Task: among 11 crystals of space group Cmm2, identify one whose formation energy is −2.819 eV/atom to within 0.100 eV/atom. The formation energy is obtained with PBE calculations in Quantum ESPRESSO, one crystal at a time. The candidates and their mean nearest-neighbour distances, as found in earlier calculations, are given in the table.

```
candidate,mean nearest-neighbour distance (Å)
Zr2HfSiO8,1.937
HfTiV2Se8,2.484
Al3GaAs2N2,2.108
HfTiTa2O8,2.020
MnCo7,2.467
Co7Ru,2.484
Zr2HfTiO8,2.034
HfTiV2O8,1.895
GaIn3As2N2,2.236
Ti2NbVO8,1.950
ZnCd3Te2Se2,2.636
```

Earlier results suggest that, for crystals of space group Cmm2, a larger mean nearest-neighbour distance usually comes with a higher formation energy, so we choose accordingly.

Starting with Al3GaAs2N2, the calculated formation energy is −0.444 eV/atom.

The value is too high. Moving to a smaller mean nearest-neighbour distance, HfTiV2O8 (1.895 Å) gives −2.763 eV/atom.

That matches the target within the tolerance, and the search is complete after two runs.